We search for the strain along [010] under uniaxial stress that brings the minimum direct gap of Ga2O3 (C2/m) to 2.17 eV, allowing 0.01 eV, using PBEsol in the unnamed code. Calculations can be done at -3, -1.5, 0, +1.5 and +3 % only, which sets the resolution of the answer.

We start at -3 % and obtain 2.36 eV.

Run one was made at the edge of the available settings. Its value was too high, which leaves settings on one side only. Setting -1.5 % comes next and gives 2.30 eV.

A straight line through the last two runs reaches the target at about +1.7 %. The nearest available setting is +1.5 %, which gives 2.17 eV.

That meets the target of 2.17 eV within the tolerance. The search ends after three runs.